**Tuning the density of YNbCoAu (Amm2) by pressure**

To find out which pressure brought the density of YNbCoAu (Amm2) to 10.4 g/cm³ (within 0.1 g/cm³), I did a series of calculations in GPAW with PBEsol. I was limited to runs at 0, 3, 6 and 12 GPa, so no intermediate settings were tried.

The first run, at 0 GPa, gave 10.0 g/cm³.

With the result too low, I used the fact that pressure raises the density to pick the side of the next step. 6 GPa gave 10.4 g/cm³.

The result was within the tolerance, which ended the search after two runs.